The question here is at which pressure the maximum zone-centre phonon frequency without LO shift of VC (rock salt) reaches 589.34 cm⁻¹, to within 2.00 cm⁻¹. We answer it with LDA calculations in VASP. The calculations can only be run at the following settings: 0, 3, 6 and 12 GPa.

A first run at 3 GPa returns 594.58 cm⁻¹.

That is higher than we want. One run alone does not show which way the setting should change, so a second run follows at 6 GPa, giving 603.89 cm⁻¹.

Assuming the result changes linearly through the last two runs, the target lies at about 1.3 GPa. Using the nearest possible setting, 0 GPa, we obtain 585.05 cm⁻¹.

Neither 0 GPa nor 3 GPa gives a result within the tolerance, although the target of 589.34 cm⁻¹ lies between them and they are neighbours among the available settings. We therefore take 0 GPa as the closest, with 585.05 cm⁻¹. If the result changed linearly between the two, the target would be reached at about 1.4 GPa.